The workflow calculates the band gap of 10 crystals that contain tin, one at a time. It stops when a result lies within 0.1 eV of 0.5 eV. The calculations use rSCAN in VASP 6.6.1. The structures used here come from a prior relaxation with PBEsol. For all candidates, the mean atomic mass is known in advance. It is listed in the following table.

```
candidate   structure  mean atomic mass (u)
NiCu2Sn       Heusler                    76
KLaSnBiO6       F-43m                    60
Sn3TeSe5         P31m                    98
Si4GeSnO12         C2                    28
SiSn3O8          Immm                    43
SrSn2PbO6       Fm-3m                    63
SnPb6Se7          R-3                   137
Ba3HfSn2O9     P4/mmm                    65
SnPb6S7           R-3                   113
K2SnCl6         Fm-3m                    46
```

For crystals that contain tin, earlier results show a trend. Where the mean atomic mass is higher, the band gap is mostly smaller. The choice of candidates follows this trend. The search starts with Si4GeSnO12. The result is 4.4 eV. This result is too high. The next candidate therefore has a higher mean atomic mass. It is SnPb6S7, with a mean atomic mass of 113 u. Its result is 0.3 eV. The last two results define a straight line in mean atomic mass. This line meets the target near 109 u. Sn3TeSe5 is nearest to that, at 98 u, and gives 0.5 eV. This crystal is the one that was looked for. The search ends here.